I want the pressure that brings the mean nearest-neighbour distance of SiC (P3m1) to 1.873 Å, within 0.001 Å, and I find it through PBEsol calculations in VASP. The workflow only runs at a fixed set of settings, so I can choose among 0, 2.5, 5 and 7.5 GPa and no other values.

I start at 0 GPa, which gives 1.886 Å.

The value so far is too high. Since pressure usually brings the atoms closer together, I moved to 5 GPa, which gave 1.873 Å.

With that, the target is met and no further runs are needed.